**The biaxial strain in the (100) plane required for a prescribed band gap in GaCuS2 (I-42d)**

At which biaxial strain in the (100) plane does GaCuS2 (I-42d) attain a band gap of 0.76 eV within 0.01 eV? I address this question with LDA in VASP. Before these calculations, I relaxed the crystal structures with a different method, r2SCAN. The settings available to me were -1.2, 0, +1.2 and +2.4 %, and I have no results in between.

The initial run at +1.2 % gives a value of 0.72 eV.

The value lies below the target. With only one point I cannot tell the direction, so I try −1.2 % next and obtain 0.81 eV.

A straight line through the last two runs reaches the target at about +0.1 %. The nearest available setting is 0 %, which gives 0.76 eV.

The result agrees with 0.76 eV within the tolerance, which concluded the search. In total I made three runs.

All calculations described above appear in the following table, in the order they were made.

| strain (%) | band gap (eV) |
|---|---|
| 1.2 | 0.72 |
| −1.2 | 0.81 |
| 0 | 0.76 |